**Finding the thickness of a film with (10-11) faces that gives AlB2 (P6/mmm) the wanted surface energy**

For AlB2 (P6/mmm), I'm looking for the thickness of a film with (10-11) faces that gives a surface energy of 1.961 J/m² ± 0.010 J/m², using r2SCAN+D3(BJ)-ATM in the unnamed code. The runs are limited to the following settings: 6.1, 10.2, 14.2 and 18.3 Å.

First run at 18.3 Å: 1.736 J/m². First run: an extreme setting, and the value is too low. There is nothing further out in that direction, so the search moves the other way. 14.2 Å gives 1.741 J/m².

Right direction, not far enough yet. Going on to 10.2 Å gives 1.781 J/m². Still short of the target in the right direction, so I continued to 6.1 Å and got 1.966 J/m². That is within the tolerance, so the search stops here.